The aim is the pressure that brings the band gap of AlBN2 (C2/m) to 2.66 eV, within 0.02 eV. Calculations with rev-vdW-DF2 in Quantum ESPRESSO answer this. Runs exist for 0, 1.5, 3 and 4.5 GPa and for no other setting.

Starting at 4.5 GPa, the result is 2.47 eV. With the first run at an end of the range and its value too low, the remaining candidates all lie on one side. 3 GPa comes next and yields 2.66 eV. The target of 2.66 eV is thus met within tolerance, after two runs.